### Search over pressure for a chosen density of SiC (P3m1)

This section searches for the pressure at which SiC (P3m1) has a density of 3.35 g/cm³, within 0.01 g/cm³. The runs use r2SCAN in VASP. The data set covers 0, 5, 10 and 15 GPa and no intermediate settings.

Starting at 0 GPa gives a value of 3.22 g/cm³. It is known that pressure raises the density. With the current value too low, the next setting is 10 GPa, and it gives 3.36 g/cm³. That result is close enough to 3.35 g/cm³, and the search stops after two runs.